**Target volume per atom of Ga3InSbN3 (P3m1): scan over biaxial strain in the (0001) plane**

The question was at which biaxial strain in the (0001) plane the volume per atom of Ga3InSbN3 (P3m1) would come to 16.425 Å³, with a tolerance of 0.030 Å³. Calculations with rVV10 in VASP 6.6.1 were used to answer it. Runs could be carried out only at -2.4, -1.6, -0.8 and 0 %.

We started at 0 %, which gave 16.671 Å³. Because stretching a crystal usually gives it more volume, a value that was too high pointed towards -0.8 %. The run at -0.8 % gave 16.435 Å³. This was within the tolerance, and the search ended there.